Goal: among 12 crystals of space group P-3m1 that contain sulfur, one with a c-axis thermal expansion coefficient at 300 K of 17.07 ×10⁻⁶/K, within 3.00 ×10⁻⁶/K. Candidates run one by one with PET-OMAD-S in UPET 0.3.1.

Earlier calculations give the shear modulus of each candidate:

| candidate | shear modulus (GPa) |
|---|---|
| SnPb2SeS2 | 25.02 |
| Mg2SnS3 | 41.27 |
| Sn3Te2S | 23.11 |
| Pb3Te2S | 19.15 |
| MgPb2S3 | 38.12 |
| SnPb2S3 | 25.35 |
| CdPb2SeS2 | 22.87 |
| Bi2SO2 | 40.90 |
| La2SO2 | 41.68 |
| Cd2SnS3 | 28.62 |
| MgPb2SeS2 | 30.12 |
| CdPb2S3 | 23.23 |

For crystals of space group P-3m1 that contain sulfur, earlier results link a higher shear modulus mostly to a smaller c-axis thermal expansion coefficient at 300 K, which guides the next choice.

Start with CdPb2S3. Its c-axis thermal expansion coefficient at 300 K is 62.22 ×10⁻⁶/K.

The result is too high, so MgPb2SeS2 follows, its shear modulus higher at 30.12 GPa. Result 19.47 ×10⁻⁶/K.

It is within tolerance, so this is the crystal sought.